Selecting from crystals that contain tellurium by effective electron mass

Target: an effective electron mass of 0.15 mₑ, tolerance 0.03 mₑ, among 13 crystals that contain tellurium. The calculations use PBE in GPAW and treat one candidate at a time.

Earlier calculations give the band gap of each candidate:

```
candidate           band gap (eV)
Cd2TeS (Cm)                  0.45
LiMn2InTe4 (I-42m)           1.12
Ba3Te2Se (P-6m2)             1.83
Mg2Zn2TeSe3 (P3m1)           0.70
Zn2HgPbTe4 (Cm)              0.95
RbKPd3Te4 (Fdd2)             0.44
AlGaCu2Te4 (I-4)             0.53
MgCd2HgTe4 (Cm)              0.62
KLiTe2H2 (Pm)                2.31
Mg2ZnTe2S (P3m1)             0.58
Zn3TeO2 (Cmc2_1)             0.39
BaMgTe2O7 (Ama2)             1.95
LiCuAgTeS3I (P1)             1.04
```

The choice follows a trend seen in earlier results for crystals that contain tellurium. Those with a larger band gap mostly have a larger effective electron mass.

The search begins with BaMgTe2O7, whose effective electron mass is 1.15 mₑ.

Since the value is too high, we choose Zn3TeO2, whose band gap is smaller at 0.39 eV. Its result is 0.11 mₑ.

A linear estimate points to a band gap of roughly 0.45 eV. The closest remaining candidate is Cd2TeS, with 0.45 eV. It yields 0.07 mₑ.

The rule of thumb fails for Cd2TeS, whose result lies further from the target. Other factors than the band gap matter too. Since the value is too low, we choose MgCd2HgTe4, whose band gap is larger at 0.62 eV. Its result is 0.06 mₑ.

Against the rule of thumb, MgCd2HgTe4 lands further from the target. The band gap is clearly not the only factor. Since the value is too low, we choose Mg2Zn2TeSe3, whose band gap is larger at 0.70 eV. Its result is 0.13 mₑ.

That is within the tolerance, so this crystal is the one sought. The search stops here.